Among 11 films that contain selenium, one is sought whose ionisation energy equals 5.06 eV within 0.07 eV. Each candidate is calculated in turn with WC in SIESTA. Structural relaxation was done separately, with PBE, before the properties were calculated. Earlier calculations give the band gap of each candidate, as listed in the following table.

\begin{tabular}{lrrr}
\hline
candidate & crystal structure & film & band gap (eV) \\
\hline
Zn5Te3Se2(11-20) & R3m & 4.3 Å & 2.73 \\
Cd3Hg2Te4Se(100) & I-4m2 & 4.6 Å & 1.72 \\
AgSnTeSe(11-20) & R3m & 8.4 Å & 0.23 \\
SiSe2(110) & I-42d & 6.3 Å & 1.84 \\
PbSe(110) & rock salt & 13.2 Å & 0.93 \\
Sn2Pb3SeS4(11-20) & R3m & 6.4 Å & 0.55 \\
MgCd2Te2Se(11-20) & P3m1 & 4.5 Å & 2.49 \\
BaPbSeS(11-20) & R3m & 6.8 Å & 1.18 \\
Y2Si2SeO6(110) & – & 11 Å, Se at the surface & 3.89 \\
Pb3SeS2(100) & Imm2 & 8.6 Å & 1.17 \\
K2Au2GeSe4(010) & Fddd & 14.0 Å & 1.41 \\
\hline
\end{tabular}

The choice is guided by earlier results for films that contain selenium, in which a larger band gap was mostly accompanied by a higher ionisation energy.

The calculation for PbSe(110), the first candidate, gives 4.61 eV. Because the last result is too low, the search moves to a crystal with a larger band gap, namely K2Au2GeSe4(010) (1.41 eV). The result is 5.01 eV. This crystal meets the target of 5.06 eV within the tolerance, and the search ends after two runs.